### A crystal with the wanted minimum direct gap among crystals of space group P3m1

We look for a crystal among 10 crystals of space group P3m1 with a minimum direct gap of 0.80 eV, to within 0.03 eV. Each run covers one candidate, with LDA in FLEUR. The structures used here had been relaxed with PBEsol. The mean atomic mass is available for all candidates:

| candidate | mean atomic mass (u) |
|---|---|
| GaAlP2 | 39.66 |
| Al2SbP | 51.67 |
| NaLi5Sb2 | 37.65 |
| MgCd3Se2S2 | 72.95 |
| MgHgS2 | 72.25 |
| NaLi5P2 | 14.95 |
| MgZnPI | 61.89 |
| CaGaSnH | 57.38 |
| NaLi5As2 | 25.94 |
| Ca2SbCl | 59.34 |

In earlier results for crystals of space group P3m1, the minimum direct gap is mostly smaller where the mean atomic mass is higher. This is used to pick candidates.

The first calculation, for NaLi5Sb2, gives 1.36 eV.

Since the value is too high, we pick MgZnPI, whose mean atomic mass is higher at 61.89 u. The result is 0.68 eV.

The last two results, joined by a straight line, point to a mean atomic mass near 57.61 u. Among those left, CaGaSnH at 57.38 u is closest, and it gives 0.82 eV.

That matches the target of 0.80 eV, so this crystal is the one sought. The search ends after three runs.